### Matching a required shear modulus within a set of crystals that contain silicon

This record addresses the following question: which of 11 crystals that contain silicon has a shear modulus of 21 GPa, within 3 GPa? The shear modulus is calculated for one candidate at a time with PBE+D3(BJ) in the unnamed code.

Earlier calculations give the following values of volume per atom for the candidates.

```
candidate   structure  volume per atom (Å³)
SiSeS            P3m1                 19.30
MgZn2Si3N6         Cm                 10.56
Mg2SiSnO6          R3                 10.06
TiSiS4          P-4m2                 21.51
SiSnS4          P-4m2                 22.93
Si3As4          P-43m                 21.09
ScInSiS          P3m1                 23.92
MgSiN2            R3m                 10.78
HfTaSi2O8        C2/m                 12.42
SiPbS4          P-4m2                 23.39
SiGeS4          P-4m2                 21.27
```

The choice of candidate is guided by earlier results for crystals that contain silicon: where the volume per atom is larger, the shear modulus is mostly lower. The search starts with SiPbS4, which gives 15 GPa. Too low, so the search moves to a smaller volume per atom. SiSnS4, with 22.93 Å³, gives 17 GPa. Since the result is below target, TiSiS4 is chosen for its smaller volume per atom of 21.51 Å³. It gives 17 GPa. This result is too low. A crystal with a smaller volume per atom is therefore next. This is Si3As4, with a volume per atom of 21.09 Å³. It gives 43 GPa. To bring the result down, a crystal with a larger volume per atom is chosen, namely SiGeS4 at 21.27 Å³, and it yields 19 GPa. This crystal is the one that was sought, and the search ends here.